For 15 crystals of 5 elements I look for a band gap of 1.599 eV, allowing 0.200 eV. The band gap is calculated in GPAW with PBEsol, one candidate after another. Known beforehand is the mean atomic mass of each candidate. It is listed here.

| candidate | structure | mean atomic mass (u) |
|---|---|---|
| Zn2Hg2P2BrCl | P3m1 | 88.7 |
| Ag2SiSnCO7 | P2_1/m | 40.5 |
| Cs2AlInBr4Cl2 | I4/mmm | 79.8 |
| Ta2NbCo3SiGe2 | Amm2 | 89.4 |
| Zn3SiGe2C3S3 | P31c | 41.8 |
| RbK2Ti3P3Br6 | P-62m | 58.6 |
| ZnCu2SnTe3S | P1 | 90.8 |
| KPH2SO3 | Cm | 19.0 |
| MgAlIn3CdO8 | R3m | 45.4 |
| Au2HgSiTeSe3 | Cm | 123.4 |
| BaSrHfTiO6 | P4/mmm | 54.7 |
| ZnInCdCuS4 | I-4 | 60.5 |
| BaSrZrGeO6 | F-43m | 48.5 |
| Zn3Al3SbAs2Se3 | Cm | 65.5 |
| Mg2Ge2SeC2S | Fmm2 | 41.1 |

Among crystals of 5 elements, a higher mean atomic mass has mostly gone with a smaller band gap in earlier results. I let this guide which candidate to try.

For ZnCu2SnTe3S, the first candidate, the result is 0.000 eV. The value falls short of the target. Next comes ZnInCdCuS4, with a lower mean atomic mass of 60.5 u, and it gives 0.519 eV. To bring the value up I take Mg2Ge2SeC2S, whose mean atomic mass of 41.1 u is lower. It yields 0.408 eV. Contrary to the rule of thumb, Mg2Ge2SeC2S lands further from the target. The mean atomic mass evidently does not decide everything, and the search goes on. Since the result lies below the target, I choose a candidate with a lower mean atomic mass. It is KPH2SO3 (19.0 u), and the result is 4.571 eV. The linear estimate through the last two points is a mean atomic mass of 34.8 u. The nearest candidate still open is Ag2SiSnCO7, with 40.5 u. The result is 1.630 eV. So this is the crystal the search was meant to find.